Screening crystals with the Heusler structure for a target minimum optical phonon frequency

The question was which of 12 crystals with the Heusler structure had a minimum optical phonon frequency of 133.56 cm⁻¹, within 4.00 cm⁻¹. The minimum optical phonon frequency was calculated for one candidate at a time with PBE in GPAW 26.7.0. Values of the mean nearest-neighbour distance for all candidates came from earlier calculations and are shown below.

```
candidate  mean nearest-neighbour distance (Å)
Al2CoAu                                 2.6349
MnFe2Ge                                 2.4693
YInAu2                                  3.0310
AlNi2W                                  2.5605
Ru2SiGe                                 2.5886
Mg2MnIn                                 2.9585
LiCd2Ru                                 2.8032
MgSc2Tl                                 3.0921
TaV2W                                   2.7073
Al2NiRu                                 2.5568
NbAlRu2                                 2.6770
LiGa2Pd                                 2.6803
```

Earlier results for crystals with the Heusler structure showed that those with a larger mean nearest-neighbour distance mostly had a lower minimum optical phonon frequency, and this guided the choice of candidates.

For the first candidate, Al2NiRu, the calculation gave a minimum optical phonon frequency of 200.69 cm⁻¹.

As the result lay above the target, LiCd2Ru was taken next for its larger mean nearest-neighbour distance of 2.8032 Å, and it gave 129.76 cm⁻¹.

With this result the crystal being looked for had been found, after two runs.